This search looks for the strain along [0001] under uniaxial stress that brings the density of Bi2Te3 (R-3m) to 7.590 g/cm³, with a tolerance of 0.007 g/cm³, using r2SCAN+D3(BJ) calculations run in the unnamed plane-wave code. We were able to run the calculations at 0, +0.8, +1.6 and +2.4 %, and at no other settings.

At 0 %, the starting point, the result is 7.607 g/cm³.

Because stretching a crystal usually lowers its density, a result that is too high tells us which side of the range to try next. We therefore choose +0.8 % and obtain 7.571 g/cm³. The search ends without a setting inside the tolerance. The target of 7.590 g/cm³ falls between the results for 0 % and +0.8 %, which are adjacent among the available settings, yet both miss it. 0 % comes closest, with 7.607 g/cm³. Interpolating linearly between the two gives an estimate of about +0.38 %.